### Screening crystals that contain lead by mean nearest-neighbour distance

Which of 11 crystals that contain lead has a mean nearest-neighbour distance of 1.991 Å, within 0.040 Å? The mean nearest-neighbour distance is calculated for one candidate at a time, with MACE-MPA-0 in MACE. Known beforehand is the mean atomic mass of each candidate:

```
candidate          mean atomic mass (u)
CuPbTe2 (P4/mmm)                  131.5
MoPb2 (P6_222)                    170.1
Al2SnPbO6 (R3)                     47.6
Pb2TeSe (Pm)                      155.2
Nb6InPb (Pm-3)                    109.9
Ge5Sn2Pb3 (I-4m2)                 122.2
SiPb3O8 (Cmmm)                     64.8
ZrSiPb2O6 (Amm2)                   63.0
Cu4PbP10 (R3m)                     51.4
SrPbO3 (P3m1)                      68.6
PbF2 (Pnma)                        81.7
```

For crystals that contain lead, earlier results help. When the mean atomic mass is higher, the mean nearest-neighbour distance is mostly larger as well. The choice follows this trend.

First up: SrPbO3, with a mean nearest-neighbour distance of 2.309 Å. That is too high. So a crystal with a lower mean atomic mass comes next: Al2SnPbO6, whose mean atomic mass is 47.6 u. It gives 1.985 Å. The result matches 1.991 Å within the tolerance. The search among the crystals stops here.